# Picking a crystal from crystals that contain molybdenum by its c-axis product of resistivity and mean free path

This page records a search among 9 crystals that contain molybdenum for a c-axis product of resistivity and mean free path of 11.03 ×10⁻¹⁶ Ω m² (tolerance 0.50 ×10⁻¹⁶ Ω m²). Calculations were done one by one with PBEsol in VASP.

From earlier calculations I have the Fermi velocity for every candidate:

```
candidate        mean Fermi velocity (×10⁵ m/s)
WMoSi (R3m)                                 3.9
Ru2WMo (P4/mmm)                             5.2
TiMoSi (P3m1)                               3.1
CoNiMo (P3m1)                               3.1
WMoSiC (P3m1)                               4.5
Ta3Mo (P4/mmm)                              5.5
Pd3Mo (I4/mmm)                              3.8
TaW2Mo (P4/mmm)                             7.9
TiMo3 (P4/mmm)                              5.9
```

I chose the next candidate using a trend from earlier results for crystals that contain molybdenum: where the Fermi velocity is higher, the c-axis product of resistivity and mean free path is mostly smaller.

For Ru2WMo, the first one I calculated, the c-axis product of resistivity and mean free path is 5.69 ×10⁻¹⁶ Ω m². To bring the value up I chose Pd3Mo, with a lower Fermi velocity (3.8 ×10⁵ m/s). It gives 19.97 ×10⁻¹⁶ Ω m². From a linear estimate over the last two runs, the Fermi velocity should be about 4.7 ×10⁵ m/s. The closest remaining candidate is WMoSiC at 4.5 ×10⁵ m/s, which gives 11.25 ×10⁻¹⁶ Ω m². This crystal is the match, and the search is finished after three runs.